This page records a search among 15 crystals that contain phosphorus for a band gap of 5.3 eV, within 0.2 eV. Each candidate is calculated in turn with LAK in VASP. All structures had been relaxed beforehand, with PBE.

Already available for all candidates is the mean atomic mass, as listed below.

```
candidate,structure,mean atomic mass (u)
CdGeP2,I-42d,62
Li6AsPO8,Pm,17
SrCu2P2O6,I4/mcm,34
Mg2CdPCl3,P4/mmm,43
In2PN,P3m1,69
Al3GaSb2P2,R3m,57
In3AsPN,P3m1,77
Li3PO4,Pmn2_1,14
Sn3PO4F3,R3,46
BaIn2SbP,P6_3mc,104
Li2P3,C2/m,21
Ga7As2P5,R3m,57
TaNb2P3,Immm,77
Al3Ga2AsP4,R3m,42
BaP2,P6/mmm,66
```

Previous calculations on crystals that contain phosphorus mostly show a smaller band gap for those with a higher mean atomic mass. The search was guided accordingly.

The search is started with In3AsPN. Its band gap is found to be 0.0 eV. The value lies below the target, and a candidate with a lower mean atomic mass is taken: Li3PO4 (14 u), which gives 6.7 eV. Following a straight line through the last two results, a mean atomic mass of about 27 u should fit. Li2P3, with 21 u, is the nearest remaining and gives 1.4 eV. The linear estimate from the last two results is a mean atomic mass of about 16 u. The remaining candidate nearest to that is Li6AsPO8, at 17 u, and it gave 5.3 eV. This crystal matches the target of 5.3 eV within the tolerance and is taken as the result of the search.